Which of 10 crystals that contain phosphorus had a Young's modulus of 228 GPa, within 7 GPa? The Young's modulus was calculated for one candidate at a time with PET-MAD-S 1.6 in UPET. Previous calculations supplied the starting point, namely the mean nearest-neighbour distance of each candidate, listed here.

| candidate | mean nearest-neighbour distance (Å) |
|---|---|
| Ga2AsP (R3m) | 2.3854 |
| Hf3Ru3As2P (P-6) | 2.5413 |
| B5P2N3 (R3m) | 1.6477 |
| Nb4P4SeS3 (C2) | 2.4788 |
| Al4InAs3P2 (R3m) | 2.4392 |
| Nb4AsP3 (Cc) | 2.5479 |
| AlB2P3 (I-4m2) | 2.0578 |
| In5SbAs2P2 (I-4m2) | 2.6218 |
| AlGa4SbP4 (Cm) | 2.3879 |
| CaZn2SbP (P3m1) | 2.6206 |

Among crystals that contain phosphorus, a larger mean nearest-neighbour distance had mostly gone together with a lower Young's modulus in earlier results. The search made use of this. B5P2N3 was calculated first. Its Young's modulus came to 446 GPa. Since the value was above the target, Ga2AsP was tried next, with a larger mean nearest-neighbour distance of 2.3854 Å. The result was 110 GPa. The last two points, on a straight line, placed the target at a mean nearest-neighbour distance of about 2.1263 Å. Among those left, AlB2P3 with 2.0578 Å came closest. Its result was 229 GPa. With that result, the search had found its crystal after three runs.